The task is to find, among 8 crystals that contain iridium, one whose Drude plasma energy equals 4.416 eV within 0.090 eV. Each candidate is calculated in turn with the unnamed code at the r2SCAN level. Structural relaxation was carried out in advance with PBEsol. The Fermi velocity of each candidate is known from earlier calculations and is listed in the following table.

| candidate | mean Fermi velocity (×10⁵ m/s) |
|---|---|
| TiTaIr2 (P4/mmm) | 4.59 |
| TiCoIr2 (P4mm) | 2.78 |
| IrMo (P-3m1) | 5.21 |
| Al2CuIr (P4/mmm) | 7.29 |
| Ir3Si (Cu3Au type) | 2.87 |
| TiAlRhIr (P4mm) | 3.29 |
| CuIr (P-3m1) | 4.34 |
| IrRu (P-3m1) | 5.64 |

The choice is guided by earlier results for crystals that contain iridium, in which the Drude plasma energy is mostly higher where the Fermi velocity is higher. The first candidate is Al2CuIr, and its Drude plasma energy comes out as 6.387 eV. The value exceeds the target. Next, IrMo is chosen for its lower Fermi velocity (5.21 ×10⁵ m/s), and 6.636 eV is obtained. For IrMo, the rule of thumb fails, as the result departs from the target. Other factors besides the Fermi velocity must play a part, and the search proceeds. As the value lies above the target, TiCoIr2 is selected, having a lower Fermi velocity of 2.78 ×10⁵ m/s. It gives 4.333 eV. This crystal is accordingly taken as the one that was looked for, and no further crystals are examined.